# Search over biaxial strain in the (100) plane for a prescribed volume per atom of ZnCd2Te2Se (Imm2)

At which biaxial strain in the (100) plane does the volume per atom of ZnCd2Te2Se (Imm2) come to 30.98 Å³ within 0.07 Å³? This was determined from a series of r2SCAN calculations performed with VASP. Runs are available at 0, +1, +2 and +3 % and at no other settings.

At +2 %, the calculated value is 31.46 Å³.

The current value is too high. As stretching a crystal usually gives it more volume, the appropriate next setting is +1 %, and this yields 31.10 Å³.

The last step went in the right direction but not far enough, so the next run was made further on, at 0 %. It gives 30.75 Å³.

No available setting meets the tolerance. The target, 30.98 Å³, lies between the results for the neighbouring settings 0 % and +1 %, of which +1 % comes closer, at 31.10 Å³. Interpolating linearly between them places the target at approximately +0.7 %.

All runs described above are summarised below, in the order in which they were performed.

```
strain (%)  volume per atom (Å³)
2                          31.46
1                          31.10
0                          30.75
```